At which biaxial strain in the (100) plane does the mean nearest-neighbour distance of CoNi4Si10 (Immm) come to 2.293 Å, within 0.002 Å? We answer this with PBEsol calculations in VASP. We can only run the calculation at -3, -2, -1 and 0 %.

The starting point is -3 %, with a result of 2.261 Å. So far the result is too low. We know that stretching a crystal usually moves its atoms apart, and that points the search toward -2 %. The run with -2 % gave 2.278 Å. A linear estimate based on the last two runs gives about -1.1 %. The closest available choice is -1 %, which yields 2.293 Å. The run at -1 % gives 2.293 Å, which meets the target. The search took three runs.